A mean nearest-neighbour distance of 1.9151 Å, within 0.0010 Å, was sought for AlN (wurtzite) by varying the biaxial strain in the (0001) plane. All runs were performed with PBEsol in Quantum ESPRESSO 7.5. Results can be obtained at 0, +1.5, +3 and +4.5 %, and at no other settings.

The search was begun at +1.5 %, where 1.9090 Å was obtained. The result up to this point was too low. This, together with the fact that stretching a crystal usually moves its atoms apart, led to +4.5 % being calculated next, and 1.9152 Å was obtained.

This lies within the tolerance, and the search was ended after two runs. Exactly 1.9151 Å would be obtained at about +4.45 %, according to interpolation between the runs.